We want the biaxial strain in the (0001) plane at which the mean nearest-neighbour distance of Ca4Cd4As3PCl4 (P-6m2) reaches 2.6613 Å, within 0.0020 Å. PET-OMAD-S calculations in UPET 0.3.1 answer this. Our data set gives results at -0.5, 0, +0.5 and +1 % only.

The first run, at 0 %, gives 2.6485 Å.

Here stretching a crystal usually moves its atoms apart. Our result is too low, so +1 % is the sensible next step. It yields 2.6745 Å.

Fit a straight line to the last two points. It predicts the target at about +0.49 %. At +0.5 %, the nearest setting, we obtain 2.6615 Å.

That is close enough to 2.6613 Å, and we stop here after three runs.